Calculations with PBEsol in VASP are used to find the biaxial strain in its plane that brings the film height of NbReS4 (single layer) to 3.09 Å, within 0.01 Å. Calculations are available only at the following settings: 0, +1.2, +2.4 and +4.8 %.

The search begins at 0 %, with a result of 3.19 Å.

A value that is too high at an extreme setting leaves one direction open. The search moves to +1.2 %, which gives 3.16 Å.

The last two runs, joined by a straight line, meet the target at about +4.0 %. The run at +4.8 %, the nearest available, gives 3.09 Å.

The result meets the target of 3.09 Å within the tolerance, so no further run is needed. The search took three runs.